Which biaxial strain in the (100) plane gives the wanted volume per atom for AlBN2 (P-4m2)

At which biaxial strain in the (100) plane does the volume per atom of AlBN2 (P-4m2) equal 8.17 Å³, within 0.03 Å³? Calculations with r2SCAN in GPAW 26.7.0 settle it. The search is limited to -2, -1, 0, +1 and +2 %. Runs cannot be made at any other setting.

At 0 %, the first calculation gives 8.09 Å³. So far the result is too low. Since stretching a crystal usually gives it more volume, the search moves to +1 %. That run gives 8.22 Å³. 0 % and +1 % are neighbouring settings. The target of 8.17 Å³ lies between their results. Neither result is within the tolerance. The closest is +1 %, at 8.22 Å³. A straight line between the two results reaches the target at about +0.6 %.